# Tuning the elastic constant C11 of SrF2 (fluorite) by pressure

I sought the pressure at which the elastic constant C11 of SrF2 (fluorite) comes to 140 GPa with a tolerance of 3 GPa, running PBEsol calculations in Quantum ESPRESSO 7.5 at several settings. Calculations are available only at the following settings: 0, 3, 6 and 12 GPa.

I started the search at 0 GPa, where the value comes out as 126 GPa. I began at one end of the range of settings, and the result there was too low. All remaining candidates lie on the opposite side, so the second run uses 3 GPa. It gives 140 GPa. That is close enough to 140 GPa, and the search is complete.